Searching among crystals that contain indium for a wanted formation energy

The task is to find, among 8 crystals that contain indium, one whose formation energy is -0.485 eV/atom, within 0.030 eV/atom. Candidates are calculated one after another with r2SCAN in GPAW 26.7.0. Below, each candidate appears with its mean atomic mass, which is already known.

| candidate | structure | mean atomic mass (u) |
|---|---|---|
| AlGaInSb3 | P3m1 | 96 |
| YAlInN3 | Imm2 | 45 |
| InCu3AuBi | P-6m2 | 119 |
| In2SiGeO7 | Cm | 40 |
| Ga5InN6 | P3m1 | 46 |
| In2TeS | P4/mmm | 97 |
| AlGa2InSb4 | Cm | 96 |
| InCuO | C2/c | 65 |

The choice is guided by earlier results for crystals that contain indium, where a higher mean atomic mass mostly went along with a higher formation energy.

We start with InCu3AuBi. Its formation energy comes out as 0.222 eV/atom. That result is too high, so a crystal with a lower mean atomic mass comes next: AlGaInSb3, whose mean atomic mass is 96 u. It gives -0.239 eV/atom. The last value is too high. A lower mean atomic mass points to InCuO, at 65 u, which gives -0.500 eV/atom. This crystal meets the target, and the search ends after three runs.